## Searching crystals of three elements for a wanted elastic constant C11

Among 9 crystals of three elements, the task is to find one with an elastic constant C11 of 105.01 GPa, within 6.00 GPa. Candidates were run with SevenNet-l3i5+D3(BJ) in SevenNet 0.13.0, one by one.

Previous calculations already provide the volume per atom for all candidates. They are collected in the table.

```
candidate     structure  volume per atom (Å³)
AlGaO3              R32                  9.22
Sr2NF              R-3m                 18.72
HfRhP      half-Heusler                 17.05
GePbBr6            P312                 33.75
BiSb3S6             R3m                 23.51
MgCd4O5             R3m                 15.80
Zr3HfS8            R-3m                 22.31
CdSnO3              R32                 13.27
ZnSnO2           P4/nmm                 15.01
```

Earlier data on crystals of three elements point the way here. Those with a larger volume per atom mostly show a lower elastic constant C11.

A first calculation for MgCd4O5 yields an elastic constant C11 of 132.60 GPa. Above the target, so the search turns to a larger volume per atom. For HfRhP, with a volume per atom of 17.05 Å³, the result is 135.69 GPa. Here HfRhP moved the result away from the target, against expectation from the rule of thumb. The volume per atom alone does not settle it, and we go on. Since the value is too high, the next candidate should have a larger volume per atom. That is Sr2NF, at 18.72 Å³, and it yields 104.51 GPa. That settles it. This crystal is the one looked for, after three runs in total.